Question: which of 10 crystals of space group Pmn2_1 has a maximum atomic spin moment of 0.9 μB, within 0.1 μB? The maximum atomic spin moment is calculated with r2SCAN in the unnamed plane-wave code, one candidate at a time. Volume per atom for each candidate, from earlier calculations:

<table>
<tr><th>candidate</th><th>volume per atom (Å³)</th></tr>
<tr><td>FeCoB2</td><td>7.829</td></tr>
<tr><td>MnCu2SiS4</td><td>18.397</td></tr>
<tr><td>VSnO4</td><td>12.055</td></tr>
<tr><td>GdYSc2O6</td><td>12.382</td></tr>
<tr><td>FeAg2GeSe4</td><td>24.764</td></tr>
<tr><td>VWO4</td><td>11.461</td></tr>
<tr><td>SrRu2PbO6</td><td>12.257</td></tr>
<tr><td>TiVO4</td><td>10.965</td></tr>
<tr><td>NbVO4</td><td>12.153</td></tr>
<tr><td>CoAg2GeSe4</td><td>24.405</td></tr>
</table>

Trend for crystals of space group Pmn2_1: larger volume per atom, mostly larger maximum atomic spin moment. Used to guide the search.

Run 1 is VWO4. Its maximum atomic spin moment comes out as 1.5 μB.

That is too high. So the next candidate has a smaller volume per atom: TiVO4, with 10.965 Å³. It gives 0.9 μB.

This is the crystal searched for. The search ends.